# Tuning the density of Al4GaIn3O12 (R3) by pressure

The question here is the pressure at which the density of Al4GaIn3O12 (R3) comes to 5.98 g/cm³, within 0.03 g/cm³. It is answered by calculations with PBEsol in Quantum ESPRESSO 7.5. Calculations can be done at 0, 5, 10 and 20 GPa and at no other setting.

A first calculation at 20 GPa yields 6.51 g/cm³. It is known that pressure raises the density. With the current value too high, the search continues at 5 GPa, which yields 6.11 g/cm³. A linear estimate from the last two runs puts the target at about 0.1 GPa. The nearest available setting, 0 GPa, gives 5.96 g/cm³. This is within the tolerance, and the search ends.